This search finds the biaxial strain in the (001) plane for which the band gap of Ge4TeSe2S (Pm) equals 0.744 eV within 0.005 eV. Calculations: rVV10, VASP. The available settings are 0, +0.75, +1.5 and +2.25 %. No other settings can be run.

Starting at 0 % yields 0.690 eV.

The first run used an end setting and gave a value that was too low. Only settings on one side remain. The next is +1.5 %, which gives 0.769 eV.

A straight line through the last two points gives about +1.03 %. The nearest available setting is +0.75 %. It yields 0.741 eV.

This lies within the tolerance of the target. The search took three runs.